At which pressure does the mean nearest-neighbour distance of Ti (fcc) reach 2.89 Å, within 0.01 Å? I answer this with MEAM calculations in LAMMPS 22 Jul 2025. Available settings: 0, 4, 8 and 12 GPa. Calculations at other settings are not possible.

Starting at 0 GPa, I get 2.92 Å. The value so far is too high. Since pressure usually brings the atoms closer together, I moved to 4 GPa, which gives 2.89 Å. This meets the target within the tolerance, which ends the search after two runs.